r2SCAN calculations in VASP locate the biaxial strain in the (0001) plane that gives Y2CdP2Br2 (R3m) an in-plane stress of 1.248 GPa, within 0.100 GPa. The setup permits calculations at -1.5, -0.75, +0.75 and +1.5 % and at no other settings.

At -0.75 %, the first run yields -0.697 GPa. The current result is too low, and more stretching needs more tensile stress. The search therefore tries +0.75 % next and obtains 0.671 GPa.

A linear estimate from the last two results points to roughly +1.38 %, so the next run goes to +1.5 %, the closest available setting, and returns 1.309 GPa. The target is met at +1.5 %, where the value is 1.309 GPa. The search uses three runs.